Task: among 12 films with (001) faces, find one with a minimum direct gap of 2.783 eV to within 0.100 eV. Candidates are calculated one after another with r2SCAN+D3(BJ) in the unnamed plane-wave code.

Below is the mean nearest-neighbour distance per candidate, as found in earlier calculations.

\begin{tabular}{lrrr}
\hline
candidate & crystal structure & film & mean nearest-neighbour distance (Å) \\
\hline
Li9Bi2Sb(001) & Immm & 21.0 Å & 2.7707 \\
SiO2(001) & rutile & 9.4 Å & 1.7087 \\
ScN(001) & rock salt & 6.8 Å & 2.1946 \\
Ag2CO3(001) & P2\_1/m & 4.9 Å & 1.5544 \\
Sr5TeSe4(001) & I4/m & 9.4 Å & 3.1029 \\
CO2(001) & P4\_12\_12 & 8.5 Å & 1.3236 \\
BaTiS4(001) & C2/c & 11.1 Å & 2.3137 \\
Ag2SeO4(001) & Fddd & 6.3 Å & 1.8603 \\
Na2Be2O3(001) & P2\_1/c & 7.4 Å & 1.7682 \\
SnO2(001) & rutile & 9.7 Å & 1.9973 \\
LaSbO4(001) & Pbcn & 7.7 Å & 2.0016 \\
Ca2PN3(001) & Cmce & 16.8 Å & 1.8798 \\
\hline
\end{tabular}

Among films with (001) faces, a larger mean nearest-neighbour distance mostly goes with a smaller minimum direct gap in earlier results. We use that to guide the choice. Starting with CO2(001): 6.463 eV. The last result is above the target, so the search moves to a larger mean nearest-neighbour distance. BaTiS4(001), with 2.3137 Å, gives 1.654 eV. A straight line through the last two results puts the target at a mean nearest-neighbour distance of about 2.0813 Å. Of those left, LaSbO4(001) (2.0016 Å) is closest, and it gives 2.836 eV. This is the crystal we were looking for, found after three runs.